The task is to find the thickness of a film with (311) faces at which W (bcc) has a mean nearest-neighbour distance of 2.570 Å. A result within 0.005 Å counts. We use PET-OMAD-S in UPET 0.3.1. We can only run the calculation at a fixed set of settings. These are 3.8, 4.8, 5.8 and 6.7 Å.

We start at 6.7 Å. The result is 2.583 Å.

We started at the extreme setting. The value was too high. So we can only move in one direction, and 5.8 Å comes next. It gives 2.570 Å. The result lies within the tolerance. The search is over after two runs.